Target: band gap of Ge2AsP (single layer) at 1.196 eV ± 0.030 eV. Variable: biaxial strain in its plane. Method PBE, program CP2K 2026.2. Runs are available only at 0, +1.5, +3 and +4.5 %.

First run at 0 % gives 1.534 eV. Result of the first run is above the target. That run already sat at the limit of the range, so the search can only move one way. +1.5 % gives 1.406 eV. From a linear fit to the last two runs, target near +4.0 %. Closest setting +4.5 % gives 0.978 eV. A line through the last two results gives about +3.0 %. Nearest setting is +3 %, result 1.213 eV. This is within the tolerance around the target of 1.196 eV, so the search ends here after four runs.